The share of S replaced by Te at which the volume per atom of PtS2 (CdI2 type) comes to 24.1 Å³, within 0.3 Å³, is sought. Calculations were performed with r2SCAN+D3(BJ) in VASP. No settings other than 0, 25, 62.5, 87.5 and 100 % were considered in the calculations.

The value obtained in the first run, at 100 %, is 24.8 Å³. A value that was too high was obtained in the first run, which used one of the two extreme settings. The remaining candidates all lay on one side, and 87.5 % was taken next. The result was 24.0 Å³. This value lies within the tolerance, so the search was concluded after two runs.